This record asks which of 9 crystals that contain oxygen has a mean nearest-neighbour distance of 1.7534 Å, to within 0.0200 Å. The mean nearest-neighbour distance is calculated for one candidate at a time with PBE+U+D3(BJ)-ATM in the unnamed code.

Each candidate's mean atomic mass, known in advance, is as follows.

```
candidate           mean atomic mass (u)
Ce3HfO8 (P4/mmm)                      61
Ce3ZrO8 (P4/mmm)                      53
BaSc2ZrO6 (R32)                       41
ZrSiO4 (P4/nbm)                       31
ScGaCu2O4 (P-3m1)                     38
HfTiSiSnO8 (I-4m2)                    42
Ti2SiSnO8 (I-4m2)                     31
V2O5 (Pmmn)                           26
BaSc2HfO6 (R32)                       50
```

Among crystals that contain oxygen, a higher mean atomic mass has mostly gone with a larger mean nearest-neighbour distance in earlier results. The search used this as a guide. Starting with Ce3ZrO8, the calculated mean nearest-neighbour distance is 2.3074 Å. The value is above the target, so V2O5 is chosen for its lower mean atomic mass of 26 u. Its result is 1.7013 Å. With the result too low, the next choice is ZrSiO4, which has a higher mean atomic mass (31 u). The calculation gives 1.7613 Å. This crystal meets the target within the tolerance, and the search finished after three runs.